# Which of the crystals of space group P1 has the desired effective electron mass

This section searches 12 crystals of space group P1 for one with an effective electron mass of 0.080 mₑ, to within 0.020 mₑ. Candidates are calculated one at a time with PBEsol in VASP. The band gap of each candidate, known from earlier calculations, is listed in the table below.

```
candidate,band gap (eV)
YSc2In2N5,1.384
Al4Cu4Te3SeS4,1.083
MgZnCd2Se4,0.964
ZnCd3HgTe5,0.391
HfSiSnO6,3.195
Si2As3PO14,2.692
Li4GeSn3N4O4,1.837
Al2GaInSe6,1.265
Sc2Al4GaInO12,3.540
Zn4SiGe2SnN8,1.659
Zn4Si2GeSnN8,1.885
MgZnCd2Te3S,1.075
```

For crystals of space group P1, it is known from earlier results that the band gap and the effective electron mass mostly rise together: those with a larger band gap tend to have a larger effective electron mass. This served as a guide in choosing.

The first candidate is Li4GeSn3N4O4, and its effective electron mass comes out as 0.307 mₑ. With the result too high, MgZnCd2Se4 is chosen next for its smaller band gap of 0.964 eV. It gives 0.093 mₑ. This value meets the target within the tolerance, so this crystal is the one being looked for.